Calculations with Quantum ESPRESSO 7.5 at the PBE level are used to find the share of P replaced by As at which GaP (zinc blende) has a volume per atom of 23.691 Å³ ± 0.100 Å³. The data set contains runs at 0, 25, 50, 75 and 100 % and at no other settings.

Starting value: 20.910 Å³ at 0 %. After the first run, at a boundary setting, the value fell short of the target. The search continues on the one remaining side with 50 %, which yields 22.282 Å³. Continuing in the same direction, the run at 75 % gives 23.003 Å³. The last two runs, joined by a straight line, give an estimate of 99 %. At 100 %, the nearest setting available, the result is 23.753 Å³. The result matches 23.691 Å³ within the tolerance. The search ends after four runs.